This workflow looks for the biaxial strain in the (0001) plane that brings the density of Cd6TeSe2S3 (P3m1) to 5.09 g/cm³, with a tolerance of 0.01 g/cm³. The calculations use PBE in GPAW. The set of settings for which runs can be carried out is fixed to -1.5, -0.75, 0, +0.75 and +1.5 %.

A first run is made at -1.5 %. It gives 5.19 g/cm³.

Because stretching a crystal usually lowers its density, and the value so far is too high, the workflow moves to -0.75 %. This run gives 5.14 g/cm³.

A straight line through the last two runs reaches the target at about 0.00 %. The nearest available setting is 0 %, which gives 5.10 g/cm³.

At 0 % the value is 5.10 g/cm³, which is within the tolerance. The search is complete after three runs.